For Si2GeC (Cm), the biaxial strain in the (001) plane is sought at which a mean nearest-neighbour distance of 2.0413 Å is obtained, with a tolerance of 0.0010 Å. All runs were carried out with PBEsol in GPAW 26.7.0. Only the settings -2, -1, 0, +1 and +2 % could be sampled in the runs.

Starting at 0 %, the calculation yields 2.0340 Å. The last value was found to be too low. This points to the side of +1 %, because stretching a crystal usually moves its atoms apart, and a value of 2.0411 Å was obtained with that setting. Since the deviation from 2.0413 Å is within the tolerance, this setting was accepted and the search was terminated after two runs.